Searching crystals of three elements for a target effective hole mass

We searched 12 crystals of three elements for one with an effective hole mass of 0.50 mₑ, within 0.04 mₑ. Each candidate was calculated in turn with PBEsol in VASP.

Earlier calculations provide the band gap for all candidates. The table lists them.

| candidate | structure | band gap (eV) |
|---|---|---|
| CsInCl2 | Cmcm | 1.424 |
| BaTiO3 | Amm2 | 2.098 |
| SICl | R-3 | 1.322 |
| Sc5InN6 | P-6m2 | 1.020 |
| MgGa2S4 | Cccm | 2.011 |
| Al5In2Sb7 | I-4m2 | 0.830 |
| Sc2SnO5 | Pnma | 2.946 |
| Cd6TeS5 | P31m | 0.878 |
| Li9Sb2As | Immm | 0.759 |
| GaIn3P4 | P-4m2 | 0.705 |
| CsInSe3 | P2_1/c | 1.321 |
| MgZnSe2 | P-4m2 | 1.746 |

Earlier results for crystals of three elements show that those with a larger band gap mostly have a larger effective hole mass. We used this to guide the choice. The first candidate is BaTiO3. Its effective hole mass is 1.20 mₑ. The result exceeds the target. MgZnSe2, with its smaller band gap of 1.746 eV, gives 0.34 mₑ. A straight line through the last two results puts the target at a band gap of about 1.811 eV. Of the remaining candidates, MgGa2S4 comes nearest (2.011 eV). It gives 0.61 mₑ. The search ended without a match. From the results so far and the search rule, the wanted crystal should have a band gap between 1.746 eV and 2.011 eV. None of the untried candidates lies in this range. The closest result was that of MgGa2S4, with 0.61 mₑ.